The task is to find the strain along [001] under uniaxial stress that puts the density of MgScNO (P4/mmm) at 3.86 g/cm³, with a tolerance of 0.01 g/cm³. We calculate with SCAN, using VASP. The available settings are -2.4, -1.2, 0, +1.2 and +2.4 %. There are no runs at any other setting.

At 0 %, the result is 3.91 g/cm³. We know that stretching a crystal usually lowers its density. With the current value too high, that points to +1.2 %, and the run there gives 3.88 g/cm³.

A linear estimate from the last two runs gives about +2.0 %. The closest available setting is +2.4 %, and it gives 3.86 g/cm³. That is close enough to 3.86 g/cm³, within the tolerance, so the search ends after three runs.

The table below repeats each run from the text above, in chronological order.

\begin{tabular}{lr}
\hline
strain (\%) & density (g/cm³) \\
\hline
0 & 3.91 \\
1.2 & 3.88 \\
2.4 & 3.86 \\
\hline
\end{tabular}